**Crystals of space group P-6m2: selection of a candidate by volume per atom**

This search examines 11 crystals of space group P-6m2 for a volume per atom of 20.7 Å³, with a tolerance of 0.5 Å³. Each candidate is calculated individually with rev-vdW-DF2, using CP2K.

Known values of the mean atomic mass are listed for each candidate in the table below.

| candidate | mean atomic mass (u) |
|---|---|
| ReAsF | 93.4 |
| TaWTe4 | 145.9 |
| HfSiC2 | 57.6 |
| ZrTiS4 | 44.6 |
| CaYH2N | 29.0 |
| WMoSb2I2 | 129.5 |
| HfTaSe4 | 112.6 |
| NbW3Se8 | 106.3 |
| BaLiAs | 73.1 |
| WMo3S8 | 60.7 |
| Ba3Te2Se | 124.4 |

Among crystals of space group P-6m2, a higher mean atomic mass has in earlier results mostly gone with a larger volume per atom, and the selection is guided accordingly. The search begins with Ba3Te2Se, which gives 41.4 Å³. This is too high, so a crystal with a lower mean atomic mass is taken next. The choice is CaYH2N, with a mean atomic mass of 29.0 u, and it gives 21.2 Å³. This result matches the target within the tolerance, so the crystal is the one being looked for. The search required two runs.